## Candidates for a target volume per atom among crystals that contain zinc

The task is to find which of 9 crystals that contain zinc has a volume per atom of 14.8 Å³, within 0.6 Å³. Single-candidate runs with PBEsol in GPAW 26.7.0 are used.

Candidates and their known mean atomic mass:

```
candidate   structure  mean atomic mass (u)
Mn3ZnC          Pm-3m                    48
Rb2ZnNiCl6      P-3m1                    51
Mg2Zn2SeS3       Pmm2                    44
Zn3CdTe4           Pm                   102
ZnCd3Te4        Pm-3m                   114
TiZn        CsCl type                    57
ZnCoTe2          R-3m                    95
Na2ZnGeO4        Pmm2                    31
Sc2Zn2CdPt       Amm2                    88
```

Trend for crystals that contain zinc from earlier results: higher mean atomic mass, mostly larger volume per atom. The search follows this trend. Starting with Zn3CdTe4 gives 29.3 Å³. The result is too high. Na2ZnGeO4, with a lower mean atomic mass of 31 u, follows and gives 10.5 Å³. By a linear estimate, the target corresponds to a mean atomic mass of roughly 47 u. Of those left, Mn3ZnC, at 48 u, is the closest and yields 10.9 Å³. Below target, so the next choice is TiZn, with a higher mean atomic mass of 57 u. It yields 14.9 Å³. This meets the target within the tolerance, and the search among the crystals ends here.